A crystal with a wanted effective electron mass among crystals that contain gold

We are given 14 crystals that contain gold and need one with an effective electron mass of 0.914 mₑ, to within 0.050 mₑ. Candidates are calculated one by one using PBEsol in Quantum ESPRESSO 7.5. Here are the candidates together with their band gap, taken from earlier calculations.

```
candidate,band gap (eV)
HfInAu (half-Heusler),0.4
GaAuO3 (C2/c),1.2
NaLaAu4O8 (I-4),1.6
TiInAu (half-Heusler),0.4
AlAuS2 (R-3m),1.4
KAuO2 (Cmcm),1.5
NaAuO (Cmme),1.6
ZrCdAu6S6 (R3),0.6
NaAuCl4 (P2_1/c),1.4
AgAuS (Cmcm),0.3
Ti2AlAuO6 (Pmm2),1.4
Sr2AgAuO4 (C2/m),1.5
RbAuCl4 (P2_1/c),1.4
AgAu3O2 (R-3m),0.8
```

Since earlier results for crystals that contain gold show that a larger band gap mostly comes with a larger effective electron mass, the band gap serves as a guide. Starting with NaLaAu4O8, the calculation gives an effective electron mass of 1.651 mₑ. To bring the value down, GaAuO3 is calculated (band gap 1.2 eV, smaller): 0.903 mₑ. With this crystal the search ends after two runs.